# Searching crystals that contain titanium for a target Debye temperature

Target: a Debye temperature of 655.4 K, within 10.0 K. The candidates are 10 crystals that contain titanium. Their Debye temperature is calculated one by one with r2SCAN+D3(BJ) in the unnamed plane-wave code.

Earlier calculations supply the volume per atom. The table gives it for every candidate.

```
candidate,structure,volume per atom (Å³)
TiNbPC,P4/mmm,13.078
MgTiO3,R-3,10.120
TiNbCN,P4/mmm,10.325
TiCd2SiO6,Fm-3m,10.053
TiNbAsC,P4/mmm,14.035
Mg2TiSiO6,R3,9.358
ZrHfTiGeO8,P2,12.428
BaSrHfTiO6,Pmm2,13.294
Ba2TiSiO6,Fm-3m,11.621
TiO2,I4_1/amd,11.308
```

Earlier results cover crystals that contain titanium. In them, a lower Debye temperature usually accompanies a larger volume per atom. That trend guides which candidate comes next.

The first candidate is Mg2TiSiO6. Its Debye temperature comes out at 839.4 K.

Too high. The next pick is Ba2TiSiO6, whose volume per atom is larger, at 11.621 Å³. The result is 658.5 K.

This is the crystal sought. The search is complete.